## Identifying a crystal with a specified electron affinity among films with (110) faces

The question is which of 11 films with (110) faces has an electron affinity within 0.07 eV of 2.97 eV. LDA calculations in CP2K are done for one candidate at a time. The calculations used crystal structures relaxed with PBEsol.

The following table gives the band gap of every candidate. These values come from earlier calculations.

```json
[
  {"candidate": "ZnS(110)", "crystal structure": "zinc blende", "film": "7.6 Å", "band gap (eV)": 2.404},
  {"candidate": "CsBrF(110)", "crystal structure": "I4/mmm", "film": "12.1 Å", "band gap (eV)": 2.470},
  {"candidate": "Pb2TeSe(110)", "crystal structure": "Pmc2_1", "film": "9.6 Å", "band gap (eV)": 0.359},
  {"candidate": "YScInN3(110)", "crystal structure": "I4mm", "film": "9.3 Å", "band gap (eV)": 0.863},
  {"candidate": "KF(110)", "crystal structure": "rock salt", "film": "3.8 Å", "band gap (eV)": 5.010},
  {"candidate": "InAlN2(110)", "crystal structure": "I-42d", "film": "5.0 Å", "band gap (eV)": 0.669},
  {"candidate": "GaAlN2(110)", "crystal structure": "–", "film": "8 Å, Al at the surface", "band gap (eV)": 0.804},
  {"candidate": "Sc3In2N5(110)", "crystal structure": "I4/mmm", "film": "6.8 Å", "band gap (eV)": 0.729},
  {"candidate": "Al7Sb2As5(110)", "crystal structure": "–", "film": "14 Å, Sb at the surface", "band gap (eV)": 0.335},
  {"candidate": "Si2N2O(110)", "crystal structure": "–", "film": "9 Å, N at the surface", "band gap (eV)": 3.839},
  {"candidate": "SnPb4Se5(110)", "crystal structure": "I4/mmm", "film": "12.1 Å", "band gap (eV)": 0.597}
]
```

Earlier results for films with (110) faces show that those with a larger band gap mostly have a smaller electron affinity. This was used to guide the choice. The search begins with SnPb4Se5(110), which gives 3.93 eV. Too high a value calls for a larger band gap. The next candidate, ZnS(110) with 2.404 eV, gives 3.68 eV. The value exceeds the target. Next is Si2N2O(110), whose band gap is larger, at 3.839 eV. The result is 3.33 eV. The result is too high, so a crystal with a larger band gap is chosen next: KF(110), with 5.010 eV. It gives 1.14 eV. Based on the results and the rule used to guide the search, the crystal sought should have a band gap between 3.839 eV and 5.010 eV. None of the remaining candidates falls within these limits, so the search was stopped. The nearest value came from Si2N2O(110) (3.33 eV).